Calculations with r2SCAN, run in the unnamed plane-wave code, are used to find the biaxial strain in the (110) plane that brings the volume per atom of Mn2Al (I4/mmm) to 11.458 Å³, allowing 0.020 Å³ either way. Only certain settings are open to the calculations here, namely -1, -0.5, 0, +0.5 and +1 %.

Starting at 0 %, we obtain 11.291 Å³. So far the value is too low. Since stretching a crystal usually gives it more volume, the next setting to try is +0.5 %, which gives 11.370 Å³. The linear estimate from the two latest runs is about +1.06 %. Running at +1 %, the nearest possible setting, gives 11.448 Å³. The result is within the tolerance, so the search finishes after three runs.